This search looks for the share of Ni replaced by Pt at which the Debye temperature of AlNi3 (Cu3Au type) hits 545.0 K to within 10.0 K, using r2SCAN as implemented in the unnamed plane-wave code. Calculations can be done at 0, 16.7, 50, 83.3 and 100 %, and at no other setting.

The first run, at 83.3 %, gives 358.9 K. That is too low, and a single run does not tell us which way to go, so we make a second run at 16.7 %. It gives 478.3 K. Right direction, too small a step. So we continue to 0 % and get 544.3 K. This is within the tolerance, and the search is complete after three runs.